Calculations with rev-vdW-DF2 in Quantum ESPRESSO search 9 crystals that contain magnesium for a density of states near the Fermi level of 0.435 states/eV per atom, within 0.010 states/eV per atom, one candidate at a time.

For each candidate, earlier calculations already provide the volume per atom. The following table summarises these values.

| candidate | structure | volume per atom (Å³) |
|---|---|---|
| Mg2CdGeS4 | Cm | 19.023 |
| MgSnTeSe | P-6m2 | 35.686 |
| MgNiN2Cl2 | Amm2 | 15.736 |
| Li2MgPb | Heusler | 19.555 |
| NaMg2As2 | R-3m | 23.380 |
| Li2MgIn | Heusler | 18.676 |
| MgZn2 | cubic Laves | 16.145 |
| MgGe2SnTe5 | P3m1 | 28.426 |
| MgSi2 | rutile | 24.187 |

Earlier results indicate that, within crystals that contain magnesium, the density of states near the Fermi level is mostly higher where the volume per atom is larger. This trend guides the selection. The search starts with Li2MgIn, whose density of states near the Fermi level comes out at 0.311 states/eV per atom. Since the value is too low, the search moves to NaMg2As2, whose volume per atom is larger at 23.380 Å³. Its result is 0.322 states/eV per atom. To raise the result, the next candidate is MgGe2SnTe5, whose volume per atom of 28.426 Å³ is larger. It gives 0.623 states/eV per atom. The linear estimate from the two latest results points to a volume per atom near 25.274 Å³. The closest remaining candidate is MgSi2, at 24.187 Å³, which yields 0.442 states/eV per atom. At 0.442 states/eV per atom, MgSi2 lies close enough to 0.435 states/eV per atom, and four runs complete the search.